I sought the biaxial strain in its plane at which the band gap of BiSbSe3 (single layer) comes to 0.44 eV with a tolerance of 0.02 eV, running PBEsol calculations in GPAW at several settings. The available data are limited to the settings 0, +1, +2 and +4 %.

A first calculation at 0 % yields 0.61 eV. I began at one end of the range of settings, and the result there was too high. All remaining candidates lie on the opposite side, so the second run uses +2 %. It gives 0.43 eV. This lies within the tolerance of the target, so I end the search here, after two runs. An interpolation between the runs puts the setting for exactly 0.44 eV at roughly +1.89 %.